## Tuning the in-plane stress of Al4C3 (R-3m) by biaxial strain in the (0001) plane

Calculations with PBE in GPAW are used to find the biaxial strain in the (0001) plane that gives Al4C3 (R-3m) an in-plane stress of 6.46 GPa, with a tolerance of 0.70 GPa. Runs are available at -1.6, -0.8, +0.8 and +1.6 % and at no intermediate or further settings.

The run at +0.8 % is the first and gives 3.23 GPa.

So far the result is too low. From physics, more stretching needs more tensile stress. Accordingly, +1.6 % was run next, and it gave 6.22 GPa.

The target is reached at +1.6 %, where the value is 6.22 GPa.